# Search over share of As replaced by Sb for a target formation energy in Ga5InAs3P3 (Pm)

We asked at which share of As replaced by Sb the formation energy of Ga5InAs3P3 (Pm) reaches -0.234 eV/atom, to within 0.006 eV/atom, and answered this with PW91 calculations in GPAW. Only the settings 0, 33.3, 66.7 and 100 % are accessible in these calculations.

Starting at 0 %, we obtain -0.350 eV/atom. Because the first run was made at an extreme setting and its value came out too low, the search can move in one direction only. With 66.7 %, the result is -0.271 eV/atom. Fitting a straight line to the last two points gives an estimate of about 98 %. The next run is at the nearest available setting, 100 %, and gives -0.235 eV/atom. This is within the tolerance, so the search is complete.